Tuning the density of ScAlN2 (R-3m) by share of Sc replaced by Ga

Runs with PBEsol in the unnamed code are used to find the share of Sc replaced by Ga at which ScAlN2 (R-3m) reaches a density of 5.816 g/cm³. A deviation of up to 0.080 g/cm³ is accepted. The runs are limited to 0, 33.3, 66.7 and 100 %.

We start at 0 %. The result is 4.264 g/cm³. The first run at an extreme setting gave a value that was too low. This leaves settings on one side only. We therefore try 66.7 %. The result is 5.276 g/cm³. The last step went the right way but not far enough. The next run goes further, to 100 %. It gives 5.856 g/cm³. This is within the tolerance of the target, 5.816 g/cm³. The search ends here, after three runs. Interpolated, the point where the value equals 5.816 g/cm³ lies near 97.7 %.